Setting the density of TiPtSiGe (Pmn2_1) by strain along [100] under uniaxial stress

Which strain along [100] under uniaxial stress gives TiPtSiGe (Pmn2_1) a density of 8.90 g/cm³? A deviation of up to 0.01 g/cm³ is accepted. The density is calculated with r2SCAN in VASP. Runs are possible only at 0, +1, +2 and +3 %.

A first calculation at 0 % gives 8.96 g/cm³. The result is too high, and stretching a crystal usually lowers its density. So +1 % is the next setting. It yields 8.93 g/cm³. By a linear estimate, the target lies at about +2.0 %. The closest available setting is +2 %, and it gives 8.90 g/cm³. That is within the tolerance, so no further run is needed. Total: three runs.